Which of these 12 crystals that contain germanium has a maximum zone-centre phonon frequency without LO shift of 194.48 cm⁻¹? We accept anything within 30.00 cm⁻¹ and check candidates one by one with PET-MAD-S 1.6 calculations in UPET 0.3.1. Each candidate's volume per atom is already known from earlier calculations, and the table collects them:

```
candidate          volume per atom (Å³)
GePb3C4 (R3m)                      17.2
SiGe2SnO8 (P2/m)                    9.6
Ge4SeS3 (Pmmm)                     20.5
CdGeCS (Pmm2)                      17.9
Si5Ge2C3 (C2)                      13.9
YGeSbS4 (I-4m2)                    23.4
GePb6C5 (R3)                       20.9
TaNbSiGe (Pmmm)                    16.4
GeSn2N4 (Pm)                       15.1
Ba2SiGeF12 (C2/m)                  13.5
Ti2SiGe (P2_1/m)                   15.4
GeSnPb2 (Pmm2)                     35.1
```

Earlier results give a useful rule for crystals that contain germanium: where the volume per atom is larger, the maximum zone-centre phonon frequency without LO shift is mostly lower. We let this guide the choice.

Our first choice is GeSn2N4, and we get 842.85 cm⁻¹. Too high. GeSnPb2, whose volume per atom is 35.1 Å³, is larger in volume per atom and gives 200.11 cm⁻¹. So this crystal is the one we wanted, and we are done.